## Target formation energy among crystals that contain gallium

The aim is to find, among 11 crystals that contain gallium, one with a formation energy of -2.068 eV/atom (tolerance 0.100 eV/atom). Candidates are calculated one by one using PBE+U in VASP.

The candidates and their volumes per atom, as obtained in earlier calculations, are as follows:

```
candidate              volume per atom (Å³)
Ga2Ni2Bi2O9 (Pbam)                    13.30
EuGa3Os (Pm-3m)                       18.88
BaGaNiF7 (C2/c)                       13.90
CrGa2O5 (Cmcm)                        11.27
AlGaNiO4 (Imma)                       10.23
Eu2Ga10AgSi2 (P4/nbm)                 20.49
GdGaNi2Si2 (Cmcm)                     15.36
MnCrGaO4 (Imma)                       11.43
Eu2YGa6Ni9 (P6/mmm)                   15.56
Eu2Ga2Co15 (R-3m)                     13.37
Na2GaFeF7 (Imma)                      13.42
```

Among crystals that contain gallium, a larger volume per atom has mostly gone with a higher formation energy in earlier results. The search used this as a guide.

1. The first candidate is AlGaNiO4, with a formation energy of -2.362 eV/atom.
2. Too low. Moving to a larger volume per atom, the search takes MnCrGaO4, at 11.43 Å³, which returns -2.018 eV/atom.

This crystal is therefore the one sought, and the search ends here.